The aim here is to find the biaxial strain in the (001) plane that gives Fe2NiPt (Pmmm) a volume per atom of 12.676 Å³ within 0.030 Å³. All calculations were done with SevenNet-0 in SevenNet. Only 0, +1, +2 and +3 % can be used as settings.

The first run, at 0 %, gives 12.278 Å³.

The value so far is too low. Since stretching a crystal usually gives it more volume, I moved to +2 %, which gave 12.656 Å³.

This is within the tolerance of the target, so I stopped the search here.